Setting biaxial strain in its plane for a target band gap in GeS (single layer)

This entry seeks the biaxial strain in its plane at which GeS (single layer) has a band gap of 1.928 eV. A deviation of 0.010 eV is accepted. The runs use revPBE in VASP 6.6.1. Runs are available only at the following settings: -2.4, -1.2, 0, +1.2 and +2.4 %.

Starting at 0 % gives a value of 1.960 eV. The value is too high. One run gives no direction. The second run, at +1.2 %, yields 2.018 eV. Drawing a straight line through the last two results gives about -0.7 %. The closest setting available is -1.2 %. It yields 1.892 eV. Between -1.2 % and 0 % there is no further setting. Their results enclose the target of 1.928 eV. Each misses the tolerance. The best available result is 1.960 eV, from 0 %. Interpolating linearly gives about -0.6 % for the target.